The aim here is to find the strain along [0001] under uniaxial stress at which Li2TaNbO6 (R3) has a density of 6.010 g/cm³, within 0.005 g/cm³. The density was calculated with PBEsol in Quantum ESPRESSO. Runs could be performed only at 0, +1.2, +2.4 and +3.6 %.

The search begins at +1.2 %, with a result of 6.041 g/cm³. At this point the value is too high. It is known that stretching a crystal usually lowers its density. Following this, we chose +3.6 %, which gives 5.976 g/cm³. The linear estimate based on the last two runs is about +2.3 %. At +2.4 %, the nearest setting available, the result is 6.009 g/cm³. That result lies within the tolerance, so the search stops after three runs.